This problem asks for the strain along [110] under uniaxial stress that brings the c-axis lattice thermal conductivity at 300 K of SiO2 (rutile) to 119 W/(m K), within 1 W/(m K). Each run is a PET-OMAD-S calculation in UPET 0.3.1. A run may be performed at each of the settings -3.6, -2.4, -1.2 and 0 %, but at no other setting.

A first run is made at 0 %. It gives 114 W/(m K). The first run, at the extreme setting, gave a value that was too low, which leaves only one direction open. The run at −1.2 % comes next and yields 119 W/(m K). This result is acceptable within the tolerance, which ends the search.